The search covered 9 crystals of space group P6_222, and the aim was a Debye temperature of 738.06 K, within 20.00 K. The Debye temperature was obtained for each candidate in turn with MACE-MPA-0 in MACE. Earlier calculations had already given the volume per atom for every candidate. These values are collected below.

\begin{tabular}{lr}
\hline
candidate & volume per atom (Å³) \\
\hline
SiO2 & 14.0 \\
MoPb2 & 22.6 \\
Mg2Co & 17.2 \\
CaTeO4 & 19.0 \\
VSi2 & 12.6 \\
CrSi2 & 11.9 \\
CaSeO4 & 17.2 \\
VGa2 & 15.0 \\
TiSi2 & 13.9 \\
\hline
\end{tabular}

Previous results had indicated that, among crystals of space group P6_222, a larger volume per atom usually meant a lower Debye temperature, and candidates were chosen with this in view.

A first calculation, for MoPb2, gave a Debye temperature of 185.05 K. This was too low, so a crystal with a smaller volume per atom was taken next: SiO2, whose volume per atom was 14.0 Å³. It gave 541.43 K. The result fell short of the target, and a candidate with a smaller volume per atom was chosen, CrSi2 at 11.9 Å³. This gave 757.89 K. After three runs, CrSi2 was found to meet the target, with 757.89 K.